## Finding the biaxial strain in the (0001) plane at which Mg2SiGeO6 (R3) reaches a target volume per atom

For Mg2SiGeO6 (R3), I determine with PBEsol calculations in VASP 6.6.1 the biaxial strain in the (0001) plane at which the volume per atom comes to 8.97 Å³ within 0.02 Å³. Only the settings -3.6, -2.4, -1.2 and 0 % could be computed, so the answer has to be chosen from among them.

The initial run at -3.6 % gives a value of 8.81 Å³.
At this point my result was too low. It is known that stretching a crystal usually gives it more volume, so the next setting I chose was -2.4 %, and it yielded 8.97 Å³.
This is close enough to 8.97 Å³ to meet the tolerance, and I stopped there.